Among 11 crystals with the rock-salt structure, one is sought whose minimum direct gap equals 2.541 eV within 0.300 eV. Each candidate is calculated in turn with r2SCAN in GPAW. Before these calculations, the structures had been relaxed with PBE. Before the search, the mean atomic mass of all candidates is known. The values are given below.

| candidate | mean atomic mass (u) |
|---|---|
| BeO | 12.5 |
| NaF | 21.0 |
| ZnO | 40.7 |
| GeTe | 100.1 |
| ScN | 29.5 |
| AgBr | 93.9 |
| NaCl | 29.2 |
| PbTe | 167.4 |
| KF | 29.0 |
| InN | 64.4 |
| LiF | 13.0 |

Earlier results for crystals with the rock-salt structure show that those with a higher mean atomic mass mostly have a smaller minimum direct gap. This guides the choice of candidates.

1. For the first candidate, PbTe, the calculated minimum direct gap is 1.080 eV.
2. Because the last result is too low, the search moves to a crystal with a lower mean atomic mass, namely GeTe (100.1 u). The result is 0.260 eV.
3. Contrary to the rule of thumb, GeTe gives a value further from the target. This shows that the mean atomic mass does not decide the outcome alone, and the search goes on. Since the result is below the target, a crystal with a lower mean atomic mass is chosen next. This is InN, whose mean atomic mass is 64.4 u, and its result is 0.972 eV.
4. This is too low, so the next candidate should have a lower mean atomic mass: ZnO, with 40.7 u. It gives 2.599 eV.

Since this result is within the tolerance of the target value, the search among the candidates is complete.